Question: at which biaxial strain in the (11-20) plane does the volume per atom of LiO (P6_3/mmc) reach 8.10 Å³, within 0.04 Å³? Answered by calculations with PBEsol in VASP 6.6.1. Runs can be made only at -3, -1.5, 0, +1.5 and +3 %.

First result, at 0 %, is 7.99 Å³.
The value so far is too low. Since stretching a crystal usually gives it more volume, the next setting is +3 %, on the side this indicates. It gives 8.37 Å³.
By a straight line through the last two points, the target lies at about +0.9 %. Next run at +1.5 %, the nearest possible setting, gives 8.18 Å³.
The target 8.10 Å³ falls between the results for 0 % and +1.5 %, which are adjacent settings. Both miss the tolerance. Closest: +1.5 %, at 8.18 Å³. A straight line between the two results crosses the target near +0.9 %.